Here the task is to find, among 9 crystals of three elements, a crystal with an elastic constant C11 of 507.5 GPa, within 20.0 GPa. The elastic constant C11 is calculated in VASP with RPBE, candidate by candidate. Earlier calculations give the mean nearest-neighbour distance of each candidate, as listed below.

| candidate | structure | mean nearest-neighbour distance (Å) |
|---|---|---|
| Sc2TeO2 | I4/mmm | 2.3685 |
| Nb4C3N | Pm-3m | 2.2562 |
| Ga3BAs4 | P-43m | 2.3055 |
| Ti4C3N | Pm-3m | 2.1694 |
| Sc2SO2 | I4/mmm | 2.2924 |
| NaLaO2 | I4_1/amd | 2.4661 |
| Zn2TeSe | P3m1 | 2.5717 |
| Ga3AlAs4 | P-43m | 2.5055 |
| Al3As2P | I-4m2 | 2.4554 |

Earlier results for crystals of three elements show that those with a larger mean nearest-neighbour distance mostly have a lower elastic constant C11. This relation guides the choice among the candidates.

The calculation for the first candidate, Sc2SO2, yields 220.9 GPa. The result is too low. The next candidate therefore has a smaller mean nearest-neighbour distance: Ti4C3N, at 2.1694 Å, which gives 503.4 GPa. With this result the search is complete after two runs, and this crystal is the one sought.